The aim is to find, among 9 crystals that contain silicon, one with a minimum direct gap of 2.9 eV, give or take 0.1 eV. Candidates are calculated one by one with RPBE in Quantum ESPRESSO. Structure relaxation was done separately, with PBE, ahead of the calculations reported here.

Here is the mean atomic mass of every candidate, which is known beforehand.

| candidate | mean atomic mass (u) |
|---|---|
| SiO2 (P3_221) | 20.03 |
| Si5GeN8 (Pm) | 23.22 |
| Si3N4 (I-43d) | 20.04 |
| Si3GeO8 (P3m1) | 23.74 |
| HfSiO4 (R-3m) | 45.10 |
| Si3SnO8 (C2/m) | 27.58 |
| TiSiC2 (R3m) | 24.99 |
| SiGeO4 (Cc) | 27.45 |
| Si5PbN8 (Pm) | 32.83 |

Among crystals that contain silicon, a higher mean atomic mass has mostly gone with a smaller minimum direct gap in earlier results. That is used here to pick candidates.

We start with Si3GeO8. Its minimum direct gap comes out at 4.7 eV.

Above target. Next is Si5PbN8, chosen for its higher mean atomic mass (32.83 u), and it gives 1.7 eV.

Using a linear estimate, a mean atomic mass of about 29.19 u should hit the target. The best match left is Si3SnO8, with 27.58 u, and its result is 3.2 eV.

Result: no crystal found. The expected mean atomic mass is somewhere between 27.58 u and 32.83 u, going by the data so far and the rule used to pick candidates. No untried candidate lies in that interval. For reference, the closest value came from Si3SnO8: 3.2 eV.